The question is at which strain along [110] under uniaxial stress the volume per atom of LaMgHg2 (Heusler) reaches 26.03 Å³, within 0.01 Å³. Calculations with PBE in CP2K answer it. The available settings are limited to -1, 0, +1 and +2 %.

The search starts at 0 %. The result is 26.11 Å³.
At this point the value is too high. The relevant fact is that stretching a crystal usually gives it more volume. This points to −1 % as the next setting. The run gives 26.03 Å³.
This value is close enough to 26.03 Å³. The search ends after two runs.